We look for the biaxial strain in the (0001) plane at which the mean nearest-neighbour distance of Zn2GaCuSe4 (R3m) reaches 2.4012 Å, within 0.0009 Å, and answer this with PBEsol calculations in VASP. We restrict the search to -1, 0, +1 and +2 %, since the setup allows runs at these settings only.

We begin with a run at +2 %, which gives 2.4193 Å. The result so far is too high. Since stretching a crystal usually moves its atoms apart, the search moves to +1 %, which gives 2.4137 Å. A straight line through the last two runs reaches the target at about -1.2 %. The nearest available setting is -1 %, and it gives 2.4012 Å. This is within the tolerance, so the search ends.

The next table summarizes all runs described above, in the order in which we carried them out.

| strain (%) | mean nearest-neighbour distance (Å) |
|---|---|
| 2 | 2.4193 |
| 1 | 2.4137 |
| -1 | 2.4012 |